### Selecting a crystal by surface energy from films that contain yttrium

The question here is which of 11 films that contain yttrium has a surface energy of 1.195 J/m², within 0.070 J/m². I calculated the surface energy for one candidate at a time with PET-OMAD-S in UPET 0.3.1. The mean nearest-neighbour distance of each candidate is known from earlier calculations and is listed in the following table.

| candidate | crystal structure | film | mean nearest-neighbour distance (Å) |
|---|---|---|---|
| YSc4N5(100) | C2/m | 18.8 Å | 2.16 |
| YZrN2(11-20) | R-3m | 13.2 Å | 2.23 |
| YSc5N6(100) | C2/m | 14.6 Å | 2.15 |
| YSc(11-20) | WC type | 13.8 Å | 3.25 |
| YN(110) | rock salt | 5.1 Å | 2.34 |
| YSi(100) | Cmcm | 6.4 Å | 2.65 |
| YScAlN3(11-20) | P3m1 | 6.4 Å | 2.01 |
| YMgRu(010) | Cmcm | 9.1 Å | 2.77 |
| Y2C(10-11) | R-3m | 6.1 Å | 2.34 |
| YScIn2N4(010) | C2/m | 8.4 Å | 2.21 |
| LaY4N5(11-20) | R-3m | 3.5 Å | 2.17 |

For films that contain yttrium, earlier results indicate that the surface energy is mostly lower where the mean nearest-neighbour distance is larger. I chose the candidates accordingly. I began with YSc4N5(100), which gave 2.987 J/m². With the result too high, a larger mean nearest-neighbour distance was called for, and YSc(11-20) (3.25 Å) came next, giving 1.065 J/m². As the result was below the target, the next candidate needed a smaller mean nearest-neighbour distance. YMgRu(010), with 2.77 Å, gave 1.237 J/m². That places the crystal within the tolerance, and the search among the candidates ended there.